## Choosing the share of S replaced by Se for a set mean nearest-neighbour distance in Li2S (antifluorite)

Wanted is the share of S replaced by Se at which the mean nearest-neighbour distance of Li2S (antifluorite) comes to 2.513 Å, give or take 0.006 Å. The answer comes from calculations with PBEsol in Quantum ESPRESSO 7.5. The available settings are limited to 0, 25, 50, 75 and 100 %.

The first run is at 100 % and gives 2.575 Å. The first run used an end setting. Its result is too high. So the remaining candidates all lie on one side. The run at 75 % comes next. It yields 2.513 Å. The run at 75 % gives 2.513 Å, which meets the target. The search took two runs.